## Matching a required substitution energy within point defects in crystals that contain oxygen

We calculate the substitution energy of 11 point defects in crystals that contain oxygen one by one with HSE06 in the unnamed plane-wave code until one lands within 0.3 eV of 5.1 eV. The following table gives the distance to the site's neighbours of the candidates, taken from earlier calculations.

| candidate | crystal structure | defect | mean distance to neighbours (Å) |
|---|---|---|---|
| Cu2O | Pn-3m | Na-doped, cell of 24 atoms | 2.14 |
| SrCaRu2O6 | Amm2 | Cl-doped, cell of 30 atoms | 2.26 |
| Ca3GeO | Pm-3m | S-doped, cell of 40 atoms | 2.55 |
| La2O3 | P-3m1 | V-doped, cell of 45 atoms | 2.55 |
| BaWO4 | I4_1/a | Cs-doped, cell of 24 atoms | 2.99 |
| IrO2 | P4_2/mnm | Lu-doped, cell of 24 atoms | 2.12 |
| CuSn3O4 | – | P-doped, sheet, cell of 32 atoms | 2.57 |
| Zr3O | P6_322 | Se-doped, cell of 24 atoms | 2.56 |
| SrTiO3 | I4/mcm | Ru-doped, cell of 40 atoms | 2.73 |
| TiO2 | I4_1/amd | Ru-doped, cell of 30 atoms | 1.97 |
| ZrO2 | P2_1/c | Ce-doped, cell of 24 atoms | 2.26 |

Earlier results for point defects in crystals that contain oxygen show that a larger distance to the site's neighbours mostly goes with a higher substitution energy. This guides the choice of the next candidate.

1. The first candidate is Ce-doped ZrO2, with a substitution energy of 0.4 eV.
2. The value undershoots, so we select P-doped CuSn3O4, whose distance to the site's neighbours of 2.57 Å is larger. This gives 5.2 eV.

That result matches the target within the tolerance, and this crystal is the one the search looks for.